# A target band gap among crystals that contain gallium

Among 11 crystals that contain gallium, we look for one with a band gap of 1.2 eV, to within 0.1 eV. Each candidate is calculated in turn with PBE, using SIESTA.

Before choosing, we list the formation energy of each candidate, which earlier calculations have already provided.

```
candidate,structure,formation energy (eV/atom)
GaAlN2,P-6m2,-0.8464
Sc3Ga2N5,C2/m,-1.2890
Sc4AlGaN6,Pmmn,-1.6239
LaGa2,P6/mmm,-0.6979
Zn6GaBi,R-3m,0.1383
ScAl2GaS6,R3,-1.2397
AlGa4As4N,R3m,-0.2526
Ga3InSb4,Pm,-0.1330
Al2GaInN4,Pmm2,-0.7116
GaAlN2,P-4m2,-1.0520
AlGaIn2N4,Aem2,-0.4975
```

We are guided by earlier results for crystals that contain gallium, in which those with a higher formation energy mostly show a smaller band gap. Our first choice is ScAl2GaS6. The result is 1.7 eV. The result exceeds the target. Next comes GaAlN2 (P-6m2), with a higher formation energy of -0.8464 eV/atom, and it gives 1.6 eV. Too high. The next candidate, LaGa2, has a higher formation energy of -0.6979 eV/atom and gives 0.0 eV. Treating the last two results as lying on a straight line, we expect the target near a formation energy of -0.8093 eV/atom. We take Al2GaInN4, whose formation energy of -0.7116 eV/atom is closest, and get 1.3 eV. This is the crystal we were looking for, and the search ends here.